For Bi5SbS9 (single layer), we look for the biaxial strain in its plane at which the ionisation energy equals 6.137 eV within 0.004 eV. Each run uses PBEsol in VASP 6.6.1. Our calculations admit no settings other than 0, +1, +2 and +3 %.

The first run, at +2 %, gives 6.162 eV. The result lies above the target. Since a single run does not show the direction, we try 0 % next and obtain 6.108 eV.

A straight line through the last two runs reaches the target at about +1.1 %. The nearest available setting is +1 %, and it gives 6.136 eV. This lies within the tolerance, and the search ends after three runs.